This section looks for the pressure that gives K2AgWBr6 (Fm-3m) a lattice parameter a of 10.4407 Å, allowing a tolerance of 0.0100 Å. The calculations were carried out with vdW-DF-C09 in SIESTA 5.4.2. Only a fixed set of settings was available for the calculations, namely 0, 1, 2 and 4 GPa, so the answer has to be one of these.

Starting at 4 GPa gives a value of 10.2361 Å.

It is known that pressure usually shortens the lattice parameters. As the result up to this point was too low, this pointed towards 1 GPa, which gave 10.4340 Å.

As this falls within the tolerance, no further runs were needed.